Which strain along [0001] under uniaxial stress gives TiSi2C3 (P3m1) the required minimum direct gap

We search for the strain along [0001] under uniaxial stress that brings the minimum direct gap of TiSi2C3 (P3m1) to 1.313 eV within 0.006 eV, using PBEsol in Quantum ESPRESSO 7.5. We can run calculations only at -3, -2, -1 and 0 %.

The first run, at 0 %, gives 1.233 eV.

Because the first run sits at an end of the range and falls short, the search continues on the one remaining side. Setting −2 % follows and yields 1.315 eV.

This is close enough to 1.313 eV to meet the tolerance, so no further runs follow.